### Density among crystals of two elements

Target: a density of 10.00 g/cm³, within 0.50 g/cm³. Candidates: 16 crystals of two elements. Method: MACE-MPA-0 in MACE, one calculation at a time. The mean atomic mass of each candidate is already known:

\begin{tabular}{lr}
\hline
candidate & mean atomic mass (u) \\
\hline
LaIr3 (R-3m) & 178.9 \\
CoAg3 (R-3m) & 95.6 \\
InCu2 (P6\_3/mmc) & 80.6 \\
TiRh3 (Cu3Au type) & 89.1 \\
TaCo3 (I4/mmm) & 89.4 \\
IrRu3 (Pmm2) & 123.9 \\
Si3C (R3m) & 24.1 \\
Mg2Ni (antifluorite) & 35.8 \\
PtRh2 (R32) & 133.6 \\
CaAu5 (F-43m) & 170.8 \\
Nb2S5 (Pmm2) & 49.4 \\
SrGa4 (I4/mmm) & 73.3 \\
CoW3 (Fm-3m) & 152.6 \\
LiSc (P4/nmm) & 25.9 \\
Si2Sn (P-3m1) & 58.3 \\
Cu3Sn (Fm-3m) & 77.3 \\
\hline
\end{tabular}

Earlier data on crystals of two elements help here. Those with a higher mean atomic mass tend to have a higher density. So the mean atomic mass points to the next candidate.

The first candidate is Si3C. Its density comes out at 2.72 g/cm³. Too low. Next comes a crystal with a higher mean atomic mass, TaCo3 (89.4 u). Result: 12.05 g/cm³. Draw a straight line through the last two results. The target falls at a mean atomic mass of roughly 75.1 u. Next: SrGa4, with 73.3 u. It gives 5.58 g/cm³. By a linear estimate the target lies at a mean atomic mass near 84.3 u. Among those left, InCu2 is closest (80.6 u). Its result: 8.61 g/cm³. The last result is too low. So a crystal with a higher mean atomic mass is next: TiRh3, with 89.1 u. It gives 10.27 g/cm³. The tolerance is met, so this is the crystal we wanted.